**Finding a set density among crystals that contain antimony**

Question: which of 11 crystals that contain antimony has a density of 6.54 g/cm³, within 0.30 g/cm³? The density is calculated with PET-OMat-S in UPET, one candidate at a time. Known mean atomic mass for each candidate:

```
candidate          mean atomic mass (u)
Zn2HgSbP (P4mm)                   96.82
BiSb3Te4Se2 (Cm)                 124.26
Hf6AlBSb (P-6)                   136.72
Al3Sb2As (Cm)                     66.56
VGe2Sb (R3m)                      79.49
Al8Sb6AsP (Amm2)                  65.77
Cu2Au2BiSb (I4mm)                141.96
Na2BiSbTe4 (C2/m)                110.89
Ga4SbAs3 (Pmm2)                   78.18
AuSn2Sb2 (C222)                  135.58
In4BSb5 (R3m)                    107.89
```

Among crystals that contain antimony, those with a higher mean atomic mass mostly have a higher density. The search uses this.

First candidate: Ga4SbAs3, with 5.13 g/cm³.

Too low, so the search moves to a higher mean atomic mass. VGe2Sb has 79.49 u and gives 6.56 g/cm³.

This crystal meets the target. Done.